### Determination of the biaxial strain in the (001) plane giving a set minimum direct gap for SiGe5N8 (Cc)

We seek the biaxial strain in the (001) plane that brings the minimum direct gap of SiGe5N8 (Cc) to 3.09 eV, within 0.02 eV, using PBE calculations in CP2K. Structures: relaxed with PBEsol before these calculations. The admissible settings are -2.4, -1.6, -0.8 and 0 %, and no others.

First result, at 0 %, is 2.93 eV.

The starting setting was at one end of the range, and it fell short. Hence only settings on the opposite side are left, and -1.6 % is tried next, giving 3.24 eV.

Estimate (straight line, last two runs): -0.83 %. Available setting closest to it: -0.8 %, with 3.10 eV.

The result lies within the tolerance around the target 3.09 eV. The search stops after three runs.